**Finding a crystal with a given volume per atom among crystals of space group I4/mmm that contain chlorine**

We had 12 crystals of space group I4/mmm that contain chlorine and wanted one with a volume per atom of 34.53 Å³, give or take 0.80 Å³. Each candidate took its own PBE calculation in GPAW, one after the other. The table below gave the mean atomic mass of each candidate, known before the search started.

```
candidate,mean atomic mass (u)
K2MgCl4,35
K2ReI4Cl2,94
Na3BrCl2,37
Na2Li4CdCl8,31
K2NaCl3,35
Cs2NaAuCl6,70
Sr2CuI2Cl4,70
Sc2MnS4Cl2,38
Cs2SnI4Cl2,107
Na4Li2CdCl8,33
CsRb3Br2Cl2,78
Cs2CdCl4,74
```

Among crystals of space group I4/mmm that contain chlorine, earlier results showed a higher mean atomic mass mostly going with a larger volume per atom, and that guided which candidate we picked.

First up was Sc2MnS4Cl2. Its volume per atom was 28.48 Å³. Since the result was below the target, we moved to a higher mean atomic mass and took Sr2CuI2Cl4 (70 u), which gave 34.84 Å³. This was the crystal we wanted, so we stopped there.